I want to know at which biaxial strain in the (0001) plane the mean nearest-neighbour distance of HfTiSi2C4 (P3m1) reaches 1.9497 Å, within 0.0020 Å. I answer this with PET-OMAD-S calculations in UPET 0.3.1. The available runs cover -3, -1.5, 0, +1.5 and +3 % and nothing in between.

At −3 % the result is 1.9343 Å.

At this point the value was too low, and it is known that stretching a crystal usually moves its atoms apart. Following that, I tried 0 %, which gave 1.9506 Å.

That is close enough, so no further runs were needed.

An interpolation between the runs puts exactly 1.9497 Å at about −0.17 %.